At which pressure does the lattice parameter a of NaCrSe2 (C2/m) come to 6.4137 Å, within 0.0060 Å? This is found out here by a series of calculations with PBE, carried out in VASP 6.6.1. For this question, the settings at which runs can be carried out are 0, 1, 2 and 3 GPa, and no others.

A value of 6.3786 Å is found in the first run, which is made at 2 GPa. The result obtained so far is too low. This can be corrected by using the fact that pressure usually shortens the lattice parameters. On that basis 1 GPa is chosen, giving 6.4156 Å. This is within the tolerance, so the search is complete. If the runs are interpolated, exactly 6.4137 Å would be reached at about 1.05 GPa.